Which of these 8 crystals of space group I-42d has a transverse speed of sound of 2.45 km/s, to within 0.07 km/s? To find out, we calculate the transverse speed of sound for one candidate at a time, using PBE in GPAW 26.7.0. The table below lists the volume per atom of each candidate, known from earlier calculations.

```
candidate  volume per atom (Å³)
AlCuSe2                    22.3
YCuS2                      23.5
LiBS2                      15.0
ZnCl2                      28.0
LiAlS2                     20.3
LiGaS2                     20.7
ZnSnSb2                    32.4
LiInS2                     23.4
```

Earlier results for crystals of space group I-42d show that those with a larger volume per atom mostly have a lower transverse speed of sound. We can use this to guide our choice among the candidates.

1. To begin, we calculate YCuS2 and obtain a transverse speed of sound of 1.50 km/s.
2. Since the value is too low, a crystal with a smaller volume per atom is chosen next. This is LiGaS2, with 20.7 Å³, and it gives 2.78 km/s.
3. From a straight line through the two most recent results, we aim for a volume per atom of about 21.4 Å³. The nearest candidate left is AlCuSe2, at 22.3 Å³, and the calculation gives 2.47 km/s.

This matches the target of 2.45 km/s, so this crystal is the one we were looking for. The search took three runs.